## The share of Si replaced by Ge at which PdPtSi2 (P2_1/m) attains a prescribed lattice parameter c

Calculations with PBEsol, carried out in VASP 6.6.1, are used to find the share of Si replaced by Ge at which PdPtSi2 (P2_1/m) has a lattice parameter c of 5.9867 Å, to within 0.0030 Å. At settings other than 0, 6.25, 12.5 and 25 %, no runs could be done.

At 0 %, the first calculation yields 5.9668 Å. The first run was made at one end of the available range of settings, and its value was too low. Only settings on one side therefore remain, and the next run, at 12.5 %, gives 5.9963 Å. Drawing a straight line through the two most recent results gives an estimate of about 8.4 %. At the nearest available setting, 6.25 %, the value is 5.9796 Å. No available setting meets the tolerance. The target of 5.9867 Å lies between the results for the neighbouring settings 6.25 % and 12.5 %, of which 6.25 % comes closer, at 5.9796 Å. A straight line through the two results reaches the target near 8.9 %.